Here we're looking for the biaxial strain in the (100) plane that gives SnO2 (rutile) a minimum direct gap of 1.65 eV, within 0.04 eV. The calculations are done with r2SCAN+rVV10 in the unnamed code. Keep in mind that the choices are -3, -1.5, 0, +1.5 and +3 %. We can't do a run at any other setting.

The first run, at 0 %, gives 1.82 eV. The value is above the target, but one run doesn't tell us which way to move. At +3 % we get 1.49 eV. If you draw a straight line through the last two points, it reaches the target near +1.5 %. So we go to +1.5 %, the closest available, and get 1.66 eV. So we're within the tolerance, and that ends the search.